This search addresses the share of Sc replaced by Mg at which ScAg (CsCl type) attains a volume per atom of 19.3 Å³ (tolerance 0.1 Å³), using UPET at the PET-MAD-S 1.6 level. Runs could be performed at 0, 25, 50, 75 and 100 % only.

A value of 19.7 Å³ results from the initial calculation at 25 %. As this value lies above the target and the direction of change is not yet known, a second run is performed at 0 %, giving 20.0 Å³. From a straight line through the two most recent results, the target is expected at about 58 %. At 50 %, the nearest available setting, 19.3 Å³ is obtained. The result falls within the tolerance, and the search was terminated at this point.